## Tuning the mean nearest-neighbour distance of HfNbNO3 (P2_1) by biaxial strain in the (001) plane

This search concerned the biaxial strain in the (001) plane needed for HfNbNO3 (P2_1) to reach a mean nearest-neighbour distance of 2.027 Å, within 0.001 Å. The mean nearest-neighbour distance was calculated with SevenNet-l3i5, using SevenNet. The calculations were restricted to the settings -1.5, -1, -0.5 and 0 %, and no other values were accessible.

The first run, at 0 %, gave 2.032 Å. Because stretching a crystal usually moves its atoms apart, and the value obtained so far was too high, the appropriate next setting was -1 %. It gave 2.022 Å. A straight line through the last two runs reached the target at about -0.50 %. The nearest available setting was -0.5 %, which gave 2.027 Å. That value was close enough to 2.027 Å, and no further runs were made. In total the search took three runs.